The question is: what pressure brings the minimum direct gap of GeSnO2 (Cmc2_1) to 2.148 eV, to within 0.020 eV? The calculations use rev-vdW-DF2 in VASP. For this question, the set of allowed settings is fixed: 0, 1.5, 3 and 4.5 GPa.

At 3 GPa, the first run gives 1.925 eV. Too low. A single run does not say which way to change the setting, so the next run is at 4.5 GPa. It gives 1.849 eV. The direction was wrong, so the next setting is on the other side: 1.5 GPa. It gives 2.039 eV. A straight line through the last two runs reaches the target at about -0.2 GPa. The nearest available setting is 0 GPa, and it gives 2.151 eV. This meets the target: at 0 GPa, the result is 2.151 eV.